To find which of 11 crystals that contain germanium has a transverse speed of sound within 0.08 km/s of 4.13 km/s, I calculated the candidates in turn with PBE, using CP2K.

These are the candidates, each with its known mean atomic mass:

```
candidate   structure  mean atomic mass (u)
PtGe        CsCl type                133.86
Ge4TeS3         Pm-3m                 64.29
SiGeO4           Cmmm                 27.45
GeSnO4          I-4m2                 42.56
Cu3Ge      Cu3Au type                 65.82
ZrGe        rock salt                 81.93
SiGeO4          F-43m                 27.45
SiGeO4            I-4                 27.45
Ti2GeO6            C2                 29.37
Rh3Ge      Cu3Au type                 95.34
SrScGeH         P-6m2                 51.55
```

Earlier results for crystals that contain germanium show that those with a higher mean atomic mass mostly have a lower transverse speed of sound, so I used that to guide my choice.

The first candidate was Rh3Ge. Its transverse speed of sound is 2.29 km/s.

Too low. Next I took GeSnO4, whose mean atomic mass is lower (42.56 u), and got 3.18 km/s.

That was too low. I tried SiGeO4 (F-43m) next, with a mean atomic mass of 27.45 u, which is lower, and found 4.13 km/s.

So this is the crystal I was looking for, and I stopped after three runs.